For BN (wurtzite), the pressure is sought that gives a mean nearest-neighbour distance of 1.564 Å to within 0.001 Å. Each setting is evaluated with GFN1-xTB in tblite. Because the runs were restricted to 0, 2, 4 and 8 GPa, intermediate settings are not considered here.

For the first run, at 4 GPa, the value obtained is 1.559 Å.

Given that pressure usually brings the atoms closer together, and that the present value is too low, the setting 2 GPa follows. Its result is 1.562 Å.

The last two runs, joined by a straight line, point to roughly 0.7 GPa. Since 0 GPa is the nearest setting available, it is calculated next and gives 1.564 Å.

The result is close enough to the target value of 1.564 Å, so the search ends after three runs.